Among 10 crystals of space group Amm2, I searched for the one whose band gap is 0.6 eV, with a tolerance of 0.1 eV. I calculated the band gap for each candidate in turn using LDA in PySCF 2.15.1. The atomic positions and cell shapes come from a relaxation that I had done before with r2SCAN.

The candidates and their known mean atomic mass are given in the following table.

| candidate | mean atomic mass (u) |
|---|---|
| KYSn2O6 | 46.14 |
| CaLaAuSi3 | 76.70 |
| ZrHf3O8 | 62.89 |
| Ba2TiSnO6 | 53.72 |
| AlIn3As4 | 83.89 |
| PtRu2W | 145.26 |
| PtWMo2 | 142.71 |
| Ba2TiPbO6 | 62.57 |
| KSnI2Br | 98.30 |
| Ba2HfTiO6 | 59.70 |

I chose the next candidate based on earlier results for crystals of space group Amm2, where a higher mean atomic mass usually comes with a smaller band gap.

I began the search with PtRu2W and obtained 0.0 eV.

To bring the result up, I went to PtWMo2, which has a lower mean atomic mass (142.71 u). Its result was 0.0 eV.

Because the result was too low, I looked for a lower mean atomic mass and chose KSnI2Br at 98.30 u. I got 0.5 eV.

That meets the target of 0.6 eV within the tolerance, so this is the crystal I wanted, found after three runs.